At which biaxial strain in the (001) plane does the density of CuAu3 (Cu3Au type) reach 16.300 g/cm³, within 0.005 g/cm³? This was determined with PBE calculations in SIESTA 5.4.2. At 0, +0.5, +1 and +1.5 %, and at no other setting, runs could be performed.

At +0.5 %, the initial value is 16.359 g/cm³.

It is known that stretching a crystal usually lowers its density. With the current value too high, +1.5 % is chosen next and yields 16.297 g/cm³. With this value inside the tolerance, the search is complete.